Goal of this search: a band gap of 0.439 eV for GaIn3P4 (P-43m), with a tolerance of 0.020 eV. The setting varied is biaxial strain in the (111) plane. Calculations use PBE in CP2K. Only a limited set of settings is available. It consists of -2.4, -1.2, 0, +1.2 and +2.4 %.

The first run, at 0 %, gives 0.603 eV.

Too high, then. With one run, the direction is not yet clear. We try −1.2 % next and get 0.660 eV.

The linear estimate from the last two runs is +3.5 %. Nearest to that is +2.4 %, which gives 0.283 eV.

Draw a straight line through the last two results. It hits the target at about +0.9 %. We run the nearest setting, +1.2 %, and get 0.429 eV.

The result matches 0.439 eV within the tolerance. We stop here.